# Search among crystals of space group Amm2 for a wanted density

The task was to find which of 12 crystals of space group Amm2 had a density of 4.99 g/cm³, within 0.20 g/cm³. The density was calculated with SevenNet-l3i5 in SevenNet for one candidate at a time.

The known mean atomic mass of each candidate is given below.

```
candidate   mean atomic mass (u)
Mg14SiAs                   27.70
Mg14SiSb                   30.63
Mg14SiBi                   36.08
Ca2TiSnO6                  34.27
W2Si3Ge                    87.43
Zn3CdS4                    54.60
BaCaSn2O6                  51.08
SrCaIr2O6                  60.81
Sc2AlGaAs4                 60.79
AlGaIn2As4                 78.25
KTi2BiO6                   43.98
Na4Mg2SeS3                 31.57
```

We used a trend seen in earlier results for crystals of space group Amm2: a higher mean atomic mass mostly went with a higher density.

1. We started with Sc2AlGaAs4, which gave 3.80 g/cm³.
2. The result was below the target, and we moved to a higher mean atomic mass with AlGaIn2As4 (78.25 u), which gave 4.88 g/cm³.

This crystal met the requirement, and no further candidates were checked.